Here's the question. At what biaxial strain in the (001) plane does the volume per atom of LaCuSeO (P4/nmm) reach 18.219 Å³, within 0.030 Å³? We answer it with PBE calculations in VASP 6.6.1. The choices are -2, -1, 0, +1 and +2 %. Those are the only settings we can run.

The first run is at +2 %, and it gives 18.684 Å³. Our value is too high. Because stretching a crystal usually gives it more volume, the next step is 0 %. It gives 18.374 Å³. Draw a straight line through the last two runs. It hits the target at about -1.0 %. The nearest setting we can use is -1 %. There we get 18.213 Å³. That is inside the tolerance. We end the search after three runs.